The question is at which pressure the mean nearest-neighbour distance of TaAgW3 (Cm) reaches 2.6784 Å, within 0.0010 Å. I answered it with PBEsol calculations in VASP. We can run the calculations at 0, 2.5, 5 and 7.5 GPa and at no other setting.

The first run, at 2.5 GPa, gives 2.6932 Å. So far the value is too high. The next setting follows from the fact that pressure usually brings the atoms closer together, which points to 5 GPa. Its result is 2.6853 Å. Linearly, the last two runs point to about 7.2 GPa. The nearest setting is 7.5 GPa, and the calculation there gives 2.6778 Å. That result is within the tolerance of the target, which ends the search.